This section asks what biaxial strain in the (010) plane brings the density of IrRu3 (Pmm2) to 14.926 g/cm³. A tolerance of 0.030 g/cm³ applies, and the calculations use PBEsol in Quantum ESPRESSO. The accessible settings are limited to -1.5, -0.75, 0, +0.75 and +1.5 %.

The search begins at 0 %, which yields 15.262 g/cm³. Because stretching a crystal usually lowers its density, the search can respond to a value that is too high in a definite way. It continues with +0.75 %. That run gives 15.095 g/cm³. Drawing a straight line through the two latest points places the target near +1.51 %. The run is made at +1.5 %, the nearest available setting, and gives 14.932 g/cm³. This meets the target of 14.926 g/cm³ within the tolerance. Three runs were needed in total.